## Screening crystals that contain lead for a chosen formation energy

The target is a formation energy of -2.85 eV/atom, within 0.10 eV/atom, among 12 crystals that contain lead. Each candidate is calculated separately with LDA in the unnamed plane-wave code.

The volume per atom of the candidates, taken from earlier calculations, is listed below.

```
candidate                  volume per atom (Å³)
HfSnPbC (Pmm2)                            22.27
SrZr2PbO6 (Pmm2)                          13.93
SnPbO3 (P4mm)                             13.33
Sr2HfPbO6 (I4/m)                          13.61
MgZn3Pb2Se6 (P31m)                        26.40
PbZrO3 (cubic perovskite)                 13.87
GePb3 (P2/m)                              26.94
SiGe2SnPb8 (I4/mmm)                       29.40
SnPbSeS (C2)                              25.56
Cs2Pb2Br3Cl3 (Pmmm)                       36.09
CdPbTe2 (R-3m)                            29.11
LaNbAlPbO6 (F-43m)                        11.63
```

Among crystals that contain lead, a larger volume per atom mostly goes with a higher formation energy, according to earlier results. The search uses this.

First comes CdPbTe2, which gives -0.30 eV/atom. The value is too high, so Sr2HfPbO6 is tried next for its smaller volume per atom of 13.61 Å³. It gives -2.86 eV/atom. This is the crystal that was looked for, and the search ends.